To locate the strain along [001] under uniaxial stress at which B2AsN (P-4m2) attains a density of 4.84 g/cm³ within 0.01 g/cm³, we performed r2SCAN+rVV10 calculations in VASP 6.6.1 at several settings. Runs are available at -1.6, -0.8, 0, +0.8 and +1.6 % and at no other setting.

The search opens with a run at 0 %, which gives 4.81 g/cm³.

As the current result is too low and stretching a crystal usually lowers its density, the search continues on the side this indicates, with −1.6 %. That run gives 4.86 g/cm³.

Drawing a straight line through the two most recent results, we estimate that the target is reached near −0.96 %. We therefore run at −0.8 %, the closest available setting, and obtain 4.83 g/cm³.

This lies within the tolerance around the target of 4.84 g/cm³, so the search ends here after three runs.